### Screening films that contain palladium by work function

The aim is to find, among 8 films that contain palladium, a crystal whose work function comes to 4.8 eV within 0.1 eV. The work function of one candidate at a time is calculated with r2SCAN+D3(BJ)-ATM in the unnamed plane-wave code. Values of the mean nearest-neighbour distance for all candidates, taken from earlier calculations, appear in the following table.

| candidate | crystal structure | film | mean nearest-neighbour distance (Å) |
|---|---|---|---|
| Pd4Mo(10-11) | R-3m | 4.7 Å | 2.591 |
| PdPt(101) | P4/mmm | 6.7 Å | 2.713 |
| CuPd3Sn4(10-10) | P-3m1 | 7.1 Å | 2.617 |
| PdGe(001) | Pnma | 9.3 Å | 2.488 |
| PdPt2(110) | I4/mmm | 9.8 Å | 2.732 |
| Pd3PtTe4(10-10) | – | 7 Å, Te at the surface | 2.716 |
| Pd3PtTe2Se2(10-10) | – | 7 Å, Se at the surface | 2.671 |
| ZrPd7As2(100) | I4/mmm | 6.1 Å | 2.544 |

In earlier results for films that contain palladium, a larger work function mostly appears together with a larger mean nearest-neighbour distance, and the search used this relation to decide which candidates to calculate.

1. The search starts with PdPt(101), whose work function comes out at 5.5 eV.
2. Being above the target, this calls for a smaller mean nearest-neighbour distance. The next candidate is therefore Pd4Mo(10-11), whose mean nearest-neighbour distance of 2.591 Å leads to 4.8 eV.

With this the search ended, since this crystal meets the target of 4.8 eV, after two runs in total.